The task is to find, among 14 crystals of space group R-3c, one whose shear modulus is 12.10 GPa within 3.00 GPa. Candidates are calculated one by one with SevenNet-0, using SevenNet 0.13.0. For every candidate the volume per atom is already known from earlier calculations. The table below collects these values.

| candidate | volume per atom (Å³) |
|---|---|
| Y2O3 | 14.953 |
| Rb3CuO2 | 24.445 |
| ScInO3 | 12.771 |
| CuOsO3 | 10.655 |
| TiZnO3 | 10.590 |
| Tl2O3 | 15.066 |
| LaAlO3 | 11.146 |
| CuIrO3 | 10.729 |
| AgAu2Sn3 | 23.855 |
| Ga2O3 | 10.052 |
| NbCuO3 | 11.460 |
| AlInO3 | 10.330 |
| NaNO3 | 13.038 |
| NiAu2Sn3 | 21.667 |

Among crystals of space group R-3c, a larger volume per atom has mostly gone together with a lower shear modulus in earlier results, and the search makes use of this. Calculated first, CuIrO3 has a shear modulus of 36.19 GPa. Above the target as it is, this result calls for a crystal with a larger volume per atom. The choice falls on Tl2O3, with 15.066 Å³, which gives 29.73 GPa. Being too high, the value points to a larger volume per atom. Accordingly, AgAu2Sn3 (23.855 Å³) is calculated next, giving 5.86 GPa. The linear estimate from the last two results is a volume per atom of about 21.557 Å³. Closest to this among those left is NiAu2Sn3 at 21.667 Å³, giving 10.95 GPa. Since this falls within the tolerance, the search is complete and this crystal is the answer.